A crystal with the wanted minimum direct gap among crystals that contain zinc

Here is the search for a minimum direct gap of 1.73 eV, within 0.09 eV, among 13 crystals that contain zinc. Each candidate was calculated in turn with optB88-vdW in SIESTA 5.4.2.

The table gives the mean atomic mass, known beforehand, for each candidate.

| candidate | mean atomic mass (u) |
|---|---|
| MgZnO2 (I4_1/amd) | 30.42 |
| Zn2SiO4 (Cmmm) | 31.83 |
| ZnCd3S4 (Cm) | 66.36 |
| MgZn2CdO4 (Pm) | 41.43 |
| ZnCdSe2 (P3m1) | 83.93 |
| ZnS (P6_3mc) | 48.72 |
| Zn2GeO4 (Cmmm) | 38.20 |
| ZnIn4CdO8 (F-43m) | 54.65 |
| Zn2SnO4 (Cmmm) | 44.78 |
| MgZnO2 (P3m1) | 30.42 |
| ZnCdH2F2 (Cmmm) | 36.30 |
| Mg3ZnO4 (P4/mmm) | 25.29 |
| ZnCdSe2 (P-4m2) | 83.93 |

Among crystals that contain zinc, a higher mean atomic mass has mostly gone with a smaller minimum direct gap in earlier results. That steered which candidate I picked next. I started with Mg3ZnO4, which gave 3.42 eV. With the result too high, ZnCd3S4 came next because of its higher mean atomic mass (66.36 u). It gave 1.24 eV. A straight line through the last two results puts the target at a mean atomic mass of about 57.13 u. Of the candidates left, ZnIn4CdO8 comes nearest (54.65 u), and it gave 0.99 eV. Contrary to the rule of thumb, ZnIn4CdO8 ended up further from the target, so other things besides the mean atomic mass matter too. To bring the value up, I chose Zn2GeO4, with a lower mean atomic mass of 38.20 u, and it gave 0.90 eV. The result for Zn2GeO4 moved away from the target, against the rule of thumb, so the mean atomic mass is clearly not all that counts. To bring the value up, I chose MgZnO2 (I4_1/amd), with a lower mean atomic mass of 30.42 u, and it gave 2.99 eV. Going by a straight line through the last two results, a mean atomic mass of about 35.11 u should hit the target. That made ZnCdH2F2, with 36.30 u, the next choice, and it gave 1.67 eV. So the answer is ZnCdH2F2, at 1.67 eV. It took six runs.